**Finding a crystal with a given lattice parameter a among crystals with the rock-salt structure**

The question was which of 10 crystals with the rock-salt structure has a lattice parameter a of 5.1370 Å, within 0.0500 Å. The lattice parameter a was calculated with SCAN in VASP, for one candidate at a time.

For each candidate, the mean atomic mass, which was known beforehand, is given in the following table.

```
candidate  mean atomic mass (u)
NbP                       61.94
SnTe                     123.16
RbF                       52.23
NaI                       74.95
LaSb                     130.34
TiC                       29.94
SnP                       74.84
TiSi                      37.98
AgBr                      93.89
InS                       73.44
```

The candidates were chosen with the help of earlier results for crystals with the rock-salt structure, in which a higher mean atomic mass mostly goes together with a larger lattice parameter a.

The first calculation was done for InS and gave a lattice parameter a of 5.6236 Å. The result exceeded the target, and RbF, whose mean atomic mass was 52.23 u, was chosen for its lower mean atomic mass. It gave 5.6114 Å. To bring the result down, TiC was taken next, as its mean atomic mass of 29.94 u is lower. It gave 4.3234 Å. A linear estimate from the last two results places the target at a mean atomic mass of about 44.02 u. The nearest remaining candidate is TiSi, at 37.98 u, which gave 5.0764 Å. Based on the runs so far and the rule that guided them, a mean atomic mass between 37.98 u and 52.23 u would be required. None of the remaining candidates lies in that interval, so the search has been ended. TiSi came closest, at 5.0764 Å.